Calculations with r2SCAN in VASP are used to find the share of Au replaced by Ag that brings the density of CaAu2SiS4 (I222) to 4.40 g/cm³ within 0.06 g/cm³. Only the following settings can be evaluated: 0, 25, 50, 75 and 100 %.

A first calculation at 0 % yields 5.23 g/cm³. The opening run was placed at the end of the range and returned a value above the target. This leaves candidate settings on one side only. The run at 25 % follows and yields 4.92 g/cm³. A straight line through the last two runs reaches the target at about 67 %. The nearest available setting is 75 %, which gives 4.40 g/cm³. This meets the tolerance, and the search is complete after three runs.